**Selecting from crystals of space group R3c that contain oxygen by lattice parameter a**

We search among 9 crystals of space group R3c that contain oxygen for one with a lattice parameter a of 5.86 Å within 0.01 Å, computing one candidate at a time with SevenNet-l3i5 in SevenNet.

The mean atomic mass is already known for every candidate. The table lists it:

```
candidate  mean atomic mass (u)
HfNiO3                     57.0
LiNbO3                     29.6
LiTaO3                     47.2
VFeO3                      31.0
TiNiO3                     30.9
ScInO3                     41.6
AlInO3                     38.0
SnPbO3                     74.8
ZrNiO3                     39.6
```

Among crystals of space group R3c that contain oxygen, a higher mean atomic mass mostly goes with a larger lattice parameter a, according to earlier results. We use this to pick the next candidate. We start with HfNiO3. The calculation gives 5.25 Å. To raise the result, we pick SnPbO3, whose mean atomic mass is higher at 74.8 u. The calculation gives 5.86 Å. The result lies within the tolerance. We take this crystal as the answer and end the search.